Among 10 crystals of space group Pm-3m, which one has a Young's modulus of 53.56 GPa (within 10.00 GPa)? We compute candidates singly with PET-OMat-S in UPET. Earlier calculations supply the volume per atom for all candidates. We list them in the table below.

```
candidate,volume per atom (Å³)
ZnNi3C,10.6
V4CN3,8.8
Ni2CuSn,13.4
YTi3N4,10.9
Fe14CoPd,11.9
Zn4TeSe3,20.8
Fe3HgC,11.8
Lu3TlC,21.8
Sc3SnB,20.2
Bi,35.3
```

To choose candidates, we use a trend from earlier results: among crystals of space group Pm-3m, a larger volume per atom mostly comes with a lower Young's modulus. A first calculation for ZnNi3C yields 175.46 GPa. We need a larger volume per atom and take Zn4TeSe3, with 20.8 Å³. It returns 71.37 GPa. Fitting a straight line to the last two results places the target at a volume per atom of about 22.5 Å³. Lu3TlC, at 21.8 Å³, is the closest of those left, and its result is 177.20 GPa. The result for Lu3TlC moves away from the target, against the rule of thumb, so the volume per atom is not all that counts. The search continues. Since the value is too high, we choose Bi, with a larger volume per atom of 35.3 Å³, and obtain 47.68 GPa. That matches the target 53.56 GPa within the tolerance, and the search stops at this crystal after four runs.